## A formation energy to order: picking from crystals that contain magnesium

To find which of 11 crystals that contain magnesium reaches a formation energy of -3.5823 eV/atom, to within 0.1000 eV/atom, the candidates go through r2SCAN calculations in VASP one at a time.

From earlier calculations, the volume per atom of each candidate is already known:

| candidate | structure | volume per atom (Å³) |
|---|---|---|
| MgAlGaSe4 | R3m | 23.9 |
| MgHF | P4/nmm | 9.4 |
| MgHgS2 | R-3m | 24.1 |
| MgSc2O4 | R3m | 12.2 |
| MgZn3Si2Ge2O12 | P1 | 11.2 |
| MgSnSbP | I2_12_12_1 | 29.4 |
| Ca3MgF8 | Pm-3m | 12.6 |
| MgSe | rock salt | 20.4 |
| Mg3Zn2Pb3S8 | C2/m | 20.9 |
| MgAs4 | P2_1/c | 23.4 |
| Sr2MgSi2O7 | P-42_1m | 13.8 |

Among crystals that contain magnesium, a larger volume per atom has mostly gone with a higher formation energy in earlier results, and the search uses this to pick candidates. The search starts with Sr2MgSi2O7, whose formation energy turns out to be -3.2851 eV/atom. The result lies above the target. We move to a crystal with a smaller volume per atom, MgSc2O4 (12.2 Å³), and get -3.5213 eV/atom. This crystal meets the target, and the search stops here.